Among 12 point defects in crystals that contain aluminium, one with a substitution energy of 0.83 eV, within 0.20 eV, is sought. Each candidate gets its own HSE06 calculation in the unnamed plane-wave code. Earlier calculations give the change in volume per atom of every candidate:

```
candidate    crystal structure                      defect  change in volume (%)
NbAlRu2                Heusler  Sn-doped, cell of 32 atoms                  1.02
Al6CoRh2Ru3               Cmmm  Ir-doped, cell of 48 atoms                  0.56
TiTaAl2                 P4/mmm  Ga-doped, cell of 32 atoms                 -0.16
BaAl2O4                 P6_322   S-doped, cell of 42 atoms                  4.52
MnAl12                    Im-3  Re-doped, cell of 52 atoms                  0.79
AlAgTe2                  I-42d  Hg-doped, cell of 32 atoms                  0.98
Al2Ru                     Fddd  Pb-doped, cell of 48 atoms                  1.72
AlCu                      C2/m  Cd-doped, cell of 30 atoms                  1.42
AlAs                 NiAs type  Ga-doped, cell of 48 atoms                  0.28
Al4Ni3Rh                P4/mmm  Mn-doped, cell of 32 atoms                 -0.03
AlCuO2                P6_3/mmc  Se-doped, cell of 32 atoms                  5.24
Sc2AlSi2                P4/mbm  Tl-doped, cell of 30 atoms                  1.53
```

In point defects in crystals that contain aluminium, change in volume per atom is a useful guide, since earlier results mostly pair a larger change in volume per atom with a higher substitution energy. The search begins with Se-doped AlCuO2, whose substitution energy is 11.02 eV. Since the value is too high, Ga-doped AlAs is tried next for its smaller change in volume per atom of 0.28 %. It gives 0.79 eV. The search ends here, with this crystal as the answer.